Calculations with HSE06@PBE in GPAW are used to search 14 crystals of three elements for a minimum direct gap of 2.778 eV, within 0.200 eV. One candidate is calculated at a time. The geometries were taken from an earlier relaxation with LDA.

The mean atomic masses of the candidates are known beforehand and are tabulated below.

```
candidate,structure,mean atomic mass (u)
K3NaS2,Fd-3m,34
KLaO2,R-3m,53
AgInTe2,I-42d,119
Al2InN3,P3m1,35
In3AsP2,Imm2,80
LiGe3P3,Pmc2_1,45
GaInN2,Pmn2_1,53
InHO2,Pnnm,37
HfGeO3,cubic perovskite,60
Si3GeO8,C2,24
CsGe3P3,Pmc2_1,63
ZnIn2Te4,I-4,115
K2SeBr6,Fm-3m,71
NaBiF4,R-3m,51
```

Earlier results for crystals of three elements show that those with a higher mean atomic mass mostly have a smaller minimum direct gap. This guides the choice of the next candidate.

For AgInTe2, the first candidate, the calculated minimum direct gap is 0.958 eV. To raise the result, the next crystal has a lower mean atomic mass: In3AsP2, at 80 u. Its calculation gives 1.091 eV. The result lies below the target, so KLaO2 is taken next because of its lower mean atomic mass of 53 u. It gives 5.345 eV. Drawing a straight line through the two most recent results gives a mean atomic mass of roughly 69 u. Among those left, K2SeBr6 (71 u) is nearest and yields 2.856 eV. The crystal sought has thus been found after four runs.